Which of the point defects in crystals that contain nitrogen has the wanted defect formation energy

Which of 11 point defects in crystals that contain nitrogen has a defect formation energy of 3.3 eV, within 0.4 eV? To find out, the defect formation energy is calculated with PET-OMat-S in UPET for one candidate at a time.

For each candidate, the outward shift of the neighbours is already known from earlier calculations, and we list it below.

| candidate | crystal structure | defect | mean outward shift of neighbours (Å) |
|---|---|---|---|
| Zr3HfN4 | R-3m | Hf vacancy, cell of 31 atoms | 0.119 |
| Zr3Si3N8 | R3 | Zr vacancy, cell of 27 atoms | 0.049 |
| TiW2CN2 | P-6m2 | N-on-C antisite, cell of 24 atoms | 0.007 |
| In3SbPN | P3m1 | N vacancy, cell of 23 atoms | -0.140 |
| Al2Ga2AsN3 | P3m1 | Ga-on-As antisite, cell of 32 atoms | -0.022 |
| AlSnHN2 | P-6m2 | Sn-on-Al antisite, cell of 30 atoms | 0.152 |
| GaAlN2 | P-4m2 | Al vacancy, cell of 31 atoms | 0.497 |
| Al5GaAs3P2N | Cm | P-on-As antisite (site 2 of 3), cell of 36 atoms | -0.065 |
| Hf4N3 | I4/mmm | N vacancy (site 1 of 2), cell of 34 atoms | 0.047 |
| TaCrMo2N4 | P-6m2 | Cr vacancy, cell of 31 atoms | 0.058 |
| SiGeSnN4 | Pm | Ge-on-Si antisite (site 1 of 2), cell of 28 atoms | 0.087 |

Earlier results for point defects in crystals that contain nitrogen show that those with a larger outward shift of the neighbours mostly have a higher defect formation energy. We use this to guide the choice among the candidates. For the P-on-As antisite in Al5GaAs3P2N, the first candidate, the calculation yields -0.3 eV. This is too low, so the next candidate should have a larger outward shift of the neighbours. We take the Ge-on-Si antisite in SiGeSnN4, with an outward shift of the neighbours of 0.087 Å, and obtain 2.0 eV. If the value changed linearly with the outward shift of the neighbours, the target would lie at about 0.173 Å. Of the candidates still open, the Sn-on-Al antisite in AlSnHN2 (0.152 Å) is the closest, and it gives 2.6 eV. To raise the value, the next candidate is the Al vacancy in GaAlN2, with a larger outward shift of the neighbours, namely 0.497 Å. Its result is 8.2 eV. The search ends here without a match. Taken together, the results so far and the rule that guided the search place the wanted crystal at an outward shift of the neighbours between 0.152 Å and 0.497 Å. However, none of the candidates still untried falls in that interval. The nearest result came from the Sn-on-Al antisite in AlSnHN2, with 2.6 eV.